The maximum zone-centre vibration frequency of GaBN2 (P3m1) was calculated with VASP 6.6.1 at the PBEsol level for several values of the share of N replaced by As, until a value of 920 cm⁻¹ was reached within 9 cm⁻¹. The search is limited to the values 0, 33.3, 50 and 83.3 %, at which calculations can be performed.

A value of 1050 cm⁻¹ resulted from the initial run at 0 %. The first run sat at the edge of the available settings and exceeded the target. The search therefore moved inward to 50 %, where the result was 877 cm⁻¹.

A linear estimate based on the last two results places the target near 38 %. The closest available setting is 33.3 %, at which 926 cm⁻¹ was obtained. The deviation from the target of 920 cm⁻¹ is smaller than the tolerance, and the search was stopped at this point.